This search looks for the strain along [11-20] under uniaxial stress that gives TaNbC2 (R-3m) a volume per atom of 11.488 Å³, within 0.008 Å³. All runs use PET-OMat-S in UPET. The available settings are 0, +1, +2 and +3 %. No others can be run.

Starting point: 0 %. Result: 11.332 Å³. Stretching a crystal usually gives it more volume. The value so far is too low. So +2 % is tried next. It gives 11.432 Å³. The last two points on a straight line give about +3.1 % for the target. The run goes to +3 %, the nearest option, and gives 11.483 Å³. This is within the tolerance. The search ends here.